At which strain along [0001] under uniaxial stress does the volume per atom of MgCdS2 (P3m1) reach 23.93 Å³, within 0.02 Å³? Calculations with PBEsol in VASP 6.6.1 are used to answer this question. Calculations are available only at the following settings: -1.5, 0, +1.5 and +3 %.

The first run, at 0 %, gives 23.66 Å³. It is well established that stretching a crystal usually gives it more volume. As the current result was too low, the setting +1.5 % was the sensible next choice, and it returned 23.79 Å³.

On a linear estimate from the last two runs, the target lies near +3.1 %. The nearest setting on offer is +3 %, with a result of 23.92 Å³. With this result inside the tolerance, the search is complete after three runs.